**Finding the share of S replaced by Te that gives HfSO5 (Pnma) a specified formation energy**

At which share of S replaced by Te does the formation energy of HfSO5 (Pnma) come to −2.16 eV/atom, within 0.02 eV/atom? Calculations with SevenNet-l3i5, carried out in SevenNet 0.13.0, are used to answer this. Calculations can be carried out only at the following settings: 0, 25, 50, 75 and 100 %.

Starting at 50 %, the calculation gives −2.05 eV/atom. This exceeds the target. To learn which way to go, a second run is made at 25 %, which gives −2.17 eV/atom. This lies within the tolerance of the target value, and no further runs are needed. Interpolated between the runs, the value −2.16 eV/atom itself lies at about 27.1 %.